A search through crystals of space group P3m1 for a given maximum zone-centre phonon frequency without LO shift

This search aims to find which of 14 crystals of space group P3m1 reaches a maximum zone-centre phonon frequency without LO shift of 573.2 cm⁻¹, to within 10.0 cm⁻¹. The calculations use PBE in the unnamed plane-wave code, one crystal after another. The table below gathers the bulk modulus of each candidate, taken from earlier calculations.

| candidate | bulk modulus (GPa) |
|---|---|
| YScAlN3 | 190 |
| Zn3Cd3Se5S | 51 |
| YScInN3 | 170 |
| Ge5C7 | 100 |
| AlGaInAs3 | 57 |
| GaInBAs3 | 65 |
| Mg6TeSe5 | 42 |
| Mg3HgSeS3 | 51 |
| Al3CuPt | 124 |
| AlInSbN | 63 |
| GaB2Sb2As | 70 |
| Be3HgSeS3 | 72 |
| GaInAs2N4 | 109 |
| Sc2GaN3 | 138 |

Among crystals of space group P3m1, the bulk modulus and the maximum zone-centre phonon frequency without LO shift tend to rise together in earlier results, so a higher bulk modulus points to a higher maximum zone-centre phonon frequency without LO shift. This helps decide where to look.

The search starts with YScAlN3, which gives 647.3 cm⁻¹. Being too high, the result points towards a lower bulk modulus, so YScInN3 is tried next. Its bulk modulus is 170 GPa, and it yields 572.6 cm⁻¹. This is within the tolerance of the target value, so this crystal is the answer.